# Finding a crystal with a set longitudinal speed of sound among crystals that contain zirconium

In this section I try to find which of 9 crystals that contain zirconium has a longitudinal speed of sound of 4.400 km/s to within 0.100 km/s, calculating the longitudinal speed of sound of one candidate after another with RPBE in SIESTA.

The table below gives the volume per atom for each candidate, taken from earlier calculations.

```
candidate           structure  volume per atom (Å³)
ZrC               zinc blende                  16.8
ZrGeO3       cubic perovskite                  14.4
ZrSnO3       cubic perovskite                  14.8
SrZrO3       cubic perovskite                  14.9
ZrW2Mo                   P2/m                  17.5
ZrTa                     Cmmm                  20.6
ZrW                      Cmmm                  18.9
ZrO2                 I4_1/amd                  14.9
Zr4Co4Sb3As             P-43m                  18.8
```

Among crystals that contain zirconium, previous results suggest that when the volume per atom is larger, the longitudinal speed of sound is mostly lower, so this relation was used to select candidates.

The first candidate is ZrO2, whose longitudinal speed of sound comes out as 6.769 km/s.

As this is too high, a crystal with a larger volume per atom was needed, so Zr4Co4Sb3As (volume per atom of 18.8 Å³) came next and gave 5.556 km/s.

This is too high, so the next candidate should have a larger volume per atom: ZrTa, with a volume per atom of 20.6 Å³, which gives 4.006 km/s.

This is too low, so the next candidate should have a smaller volume per atom: ZrW, with a volume per atom of 18.9 Å³, which gives 4.396 km/s.

Since this result lies within the tolerance, this crystal is the one being looked for, and the search was complete after four runs.